You wanted to know at which biaxial strain in the (111) plane RbSnBr3 (cubic perovskite) has a strain normal to the plane of 1.41 %, to within 0.10 %. I ran PBE in VASP at several settings to find out. Only -1, -0.5, +0.5 and +1 % are available as settings for these runs.

I started at +1 %, which gave -1.33 %.

With the current value too low, and given that a crystal that is stretched in a plane usually gets thinner across it, the sensible next step was +0.5 %. It produced -0.67 %.

Drawing a straight line through the last two results puts the target near -1.08 %, so I went to the closest setting, -1 %, and got 1.34 %.

That was close enough, so the search ended after three runs.